## Screening crystals that contain selenium by minimum direct gap

Which of these 10 crystals that contain selenium has a minimum direct gap of 1.8 eV, within 0.1 eV? We find out by running revPBE in GPAW on one candidate at a time. Before these calculations, we relax the crystal structures with a different method, PBEsol. The mean atomic mass is known for each crystal, and we list it below:

| candidate | structure | mean atomic mass (u) |
|---|---|---|
| Mg2HgTe2Se | P3m1 | 97 |
| RbHfCu3Se4 | P-43m | 86 |
| Li2HfPbSe4 | Pmm2 | 89 |
| Zn4SeS3 | P3m1 | 55 |
| Mg3TeSeS | P3m1 | 52 |
| Na2SeO3 | P321 | 29 |
| MgCd3Se2S2 | Amm2 | 73 |
| Zn6SeS5 | P-4m2 | 53 |
| Mg2Cd4Te5Se | Pmm2 | 101 |
| Mg3SeS2 | I4/mmm | 36 |

Among crystals that contain selenium, a higher mean atomic mass mostly goes with a smaller minimum direct gap, judging by earlier results. That guides our choice here. The first candidate is Zn6SeS5, which gives 2.1 eV. Too high. We move to a higher mean atomic mass and take Zn4SeS3, whose mean atomic mass is 55 u. It gives 1.8 eV. That matches what we want, so this crystal is our answer.